# Screening of crystals of space group Fm-3m that contain oxygen for maximum atomic spin moment

This memo describes a search among 10 crystals of space group Fm-3m that contain oxygen for one with a maximum atomic spin moment of 1.27 μB, within 0.09 μB. Candidates are calculated one by one with PBE in GPAW. The candidates and their volume per atom, as obtained in earlier calculations, are listed in the table below.

```
candidate  volume per atom (Å³)
La2CrFeO6                  12.1
La2FeCoO6                  11.6
Sr2RuSnO6                  13.2
MnNi6O8                     9.9
Cd2CoTeO6                  12.2
La2TiFeO6                  12.4
Ba2CoMoO6                  13.4
Ba2CdOsO6                  14.8
BaCaMn2O6                  11.7
MnPd6O8                    12.1
```

For crystals of space group Fm-3m that contain oxygen, earlier results indicate that the maximum atomic spin moment is mostly smaller where the volume per atom is larger. This trend is used to select the next candidate.

Starting with Ba2CoMoO6, the calculation yields a maximum atomic spin moment of 2.59 μB.

To lower the result, the next crystal has a larger volume per atom: Ba2CdOsO6, at 14.8 Å³. Its calculation gives 1.25 μB.

The crystal sought has thus been found after two runs.